The question was which of 15 antimony-doped crystals that contain sulfur has a substitution energy of 2.536 eV, within 0.200 eV. The substitution energy had to be calculated with PET-OMat-S+D3(BJ) in UPET 0.3.1 for one candidate at a time. From earlier calculations, the change in volume per atom of every candidate is already known. The values are as follows.

| candidate | crystal structure | defect | change in volume (%) |
|---|---|---|---|
| TiSn3Se5S3 | P3m1 | Sb-doped, cell of 36 atoms | -0.1 |
| Mo2Se3S | P3m1 | Sb-doped, cell of 24 atoms | 1.1 |
| SnSeS | P3m1 | Sb-doped, −1.2% biaxial strain in the (0001) plane, cell of 27 atoms | 0.9 |
| WMo3Se3S5 | Cm | Sb-doped, cell of 24 atoms | 3.3 |
| Hf2Se3S | Pm | Sb-doped, cell of 24 atoms | 0.3 |
| ZrHf2Se4S2 | P3m1 | Sb-doped, cell of 36 atoms | 0.3 |
| PtSnS4 | P-3m1 | Sb-doped, cell of 24 atoms | 0.2 |
| WMoTe2S2 | Cm | Sb-doped, cell of 36 atoms | 2.4 |
| HfS3 | P2_1/m | Sb-doped, cell of 32 atoms | 2.0 |
| Sc2S3 | Fddd | Sb-doped, cell of 40 atoms | 1.0 |
| HfSeS | P3m1 | Sb-doped, cell of 36 atoms | 1.1 |
| Ga2SeS | P-6m2 | Sb-doped, cell of 32 atoms | 1.4 |
| Sn2SeS3 | P3m1 | Sb-doped, cell of 24 atoms | 0.2 |
| TiSn2S6 | P-3m1 | Sb-doped, cell of 36 atoms | 1.6 |
| MoSeS | P3m1 | Sb-doped, cell of 36 atoms | 1.9 |

Earlier results for antimony-doped crystals that contain sulfur show that those with a larger change in volume per atom mostly have a higher substitution energy. I used this to guide the choice of candidates. For Sb-doped HfSeS, the first candidate, the result was 3.320 eV. The result being too high, the next candidate was Sb-doped Hf2Se3S, which has a smaller change in volume per atom (0.3 %). It gave 2.630 eV. This is the crystal sought. The search took two runs in total.